Question: at which share of Mo replaced by Nb does Mo2SeS3 (single layer) reach a lattice parameter a of 3.35 Å, to within 0.01 Å? The answer comes from PET-OMat-S calculations run in UPET 0.3.1. Keep in mind that results exist only at 0, 25, 50, 75 and 100 %.

The search begins at 25 %, with a result of 3.25 Å. The target is higher than that, but one point isn't enough to know which way to go. A run at 50 % gives 3.29 Å. That moved toward the target but fell short, so we continue to 75 % and get 3.35 Å. This hits the target. The setting is 75 %, with a value of 3.35 Å, found in three runs.